A search for density among crystals that contain molybdenum

Which of 9 crystals that contain molybdenum has a density of 5.95 g/cm³, within 0.30 g/cm³? The density is calculated with PBE in the unnamed plane-wave code, one candidate at a time. Each candidate's mean atomic mass is already available. Here they are.

```json
[
  {"candidate": "Cu3Mo2", "structure": "Cmme", "mean atomic mass (u)": 76.5},
  {"candidate": "MoSi2", "structure": "P1", "mean atomic mass (u)": 50.7},
  {"candidate": "V3MoS8", "structure": "P-6m2", "mean atomic mass (u)": 42.1},
  {"candidate": "Ta3Mo", "structure": "P-4m2", "mean atomic mass (u)": 159.7},
  {"candidate": "Ga2Mo", "structure": "P6/mmm", "mean atomic mass (u)": 78.5},
  {"candidate": "WMo5", "structure": "Cmmm", "mean atomic mass (u)": 110.6},
  {"candidate": "MoS2", "structure": "Cmcm", "mean atomic mass (u)": 53.4},
  {"candidate": "MoTe2", "structure": "R3m", "mean atomic mass (u)": 117.0},
  {"candidate": "In3Mo3Te", "structure": "P6_3/m", "mean atomic mass (u)": 108.6}
]
```

Among crystals that contain molybdenum, a higher mean atomic mass has mostly gone with a higher density in earlier results. That is used here to pick candidates.

First up is In3Mo3Te, which gives 7.69 g/cm³. The result is above the target. Moving to a lower mean atomic mass, we try Ga2Mo (78.5 u), which gives 8.49 g/cm³. The value for Ga2Mo drifted away from the target despite its mean atomic mass. So mean atomic mass is not all that matters, and the search carries on. Since the result is above the target, I chose a crystal with a lower mean atomic mass, namely MoSi2 (50.7 u), which gave 5.82 g/cm³. That matches 5.95 g/cm³ closely enough, so this crystal is the one.